**A worked search: electron affinity across films with (10-10) faces**

In this example we search 11 films with (10-10) faces for one with an electron affinity of 3.977 eV, within 0.100 eV. Each candidate's electron affinity is calculated in turn with LDA in SIESTA. A separate method, PBEsol, was used to relax the crystal structures before these calculations were run.

Earlier calculations provide the following values of the band gap for the candidates.

\begin{tabular}{lrrr}
\hline
candidate & crystal structure & film & band gap (eV) \\
\hline
GeC(10-10) & wurtzite & 8.4 Å, H-capped & 2.720 \\
Mg2Zn3CdO6(10-10) & P31m & 9.9 Å & 1.653 \\
GaN(10-10) & wurtzite & 8.3 Å & 1.727 \\
SiC(10-10) & P6\_3mc & 8.0 Å, H-capped & 2.701 \\
CdPb2SeS2(10-10) & P-3m1 & 7.1 Å & 1.034 \\
ScInN2(10-10) & R-3m & 3.8 Å & 0.515 \\
Li2ZrF6(10-10) & P-31m & 4.3 Å & 6.720 \\
AlN(10-10) & wurtzite & 10.8 Å & 2.765 \\
SiGe3(10-10) & P6\_3mc & 6.9 Å, H-capped & 1.098 \\
ZnTe(10-10) & P6\_3mc & 11.1 Å & 1.379 \\
NaLi2H3(10-10) & P-3m1 & 13.1 Å & 2.661 \\
\hline
\end{tabular}

A helpful pattern from earlier results on films with (10-10) faces is that a larger band gap usually comes with a smaller electron affinity. We follow it when choosing.

1. We begin with AlN(10-10), which gives an electron affinity of 3.166 eV.
2. We are below the target, so we go to ZnTe(10-10), whose band gap is smaller at 1.379 eV. This gives 3.945 eV.

This is within the tolerance, so this crystal is the one we were looking for.